## A search among crystals of space group Imm2 that contain phosphorus for a chosen minimum optical phonon frequency

My question here is which of 9 crystals of space group Imm2 that contain phosphorus reaches a minimum optical phonon frequency of 45 cm⁻¹, with a tolerance of 4 cm⁻¹. I answered it by calculating candidates one after another with PBE in GPAW. For each candidate I already have the volume per atom from previous calculations, which the following table lists.

```
candidate  volume per atom (Å³)
Ta2AsP                   16.774
TaNbP2                   15.951
Al2GaAsP2                21.891
In3AsP2                  27.272
TaVP2                    14.735
Al3AsP2                  21.768
In2BAsP2                 21.516
In3SbAsP                 30.414
Al3As2P                  22.652
```

Earlier results for crystals of space group Imm2 that contain phosphorus show that those with a larger volume per atom mostly have a lower minimum optical phonon frequency. I use this to guide the choice of the next candidate.

For Al3AsP2, the first candidate, I obtain 111 cm⁻¹.

The result is above the target. Moving to a larger volume per atom, I took In3SbAsP, at 30.414 Å³, which gives 43 cm⁻¹.

With this, I have found the crystal sought. The search took two runs.